### Finding a crystal with a specified ionisation energy among films that contain germanium

Among 8 films that contain germanium, we seek one with an ionisation energy of 4.684 eV within 0.050 eV. The calculations use PBE as implemented in VASP, one candidate at a time.

Previous calculations provide the band gap for all candidates. The table below collects them.

| candidate | crystal structure | film | band gap (eV) |
|---|---|---|---|
| SiGe2(001) | Cmcm | 6.6 Å, H-capped | 0.79 |
| Li2WGeO6(11-20) | R-3 | 10.1 Å | 2.15 |
| Si3Ge2Sn(100) | Imm2 | 4.1 Å, H-capped | 1.52 |
| SiGe(11-20) | P-3m1 | 9.9 Å, H-capped | 1.12 |
| SiGe2Sn(110) | I-42d | 6.3 Å, H-capped | 1.21 |
| Si2GeN4(001) | P2_1/m | 13.6 Å | 1.56 |
| Si3GeSn2(010) | Cm | 6.2 Å, H-capped | 1.21 |
| GeSn3C2(11-20) | P3m1 | 7.6 Å | 0.31 |

Previous results on films that contain germanium indicate that the ionisation energy is mostly higher where the band gap is larger. The search relies on this trend.

Li2WGeO6(11-20) is calculated first. The result is 6.560 eV. The result is too high. We therefore pick a crystal with a smaller band gap: SiGe2(001), at 0.79 eV. It gives 4.601 eV. This falls short of the target. The next candidate has a larger band gap. We choose SiGe(11-20), with 1.12 eV, which yields 4.592 eV. The result for SiGe(11-20) moved away from the target, against the rule of thumb. The band gap is therefore not the only factor. The search continues. Since the value is below the target, we try SiGe2Sn(110), with a larger band gap of 1.21 eV. This gives 4.722 eV. The target, 4.684 eV, is thus met by this crystal. In total the search took four runs.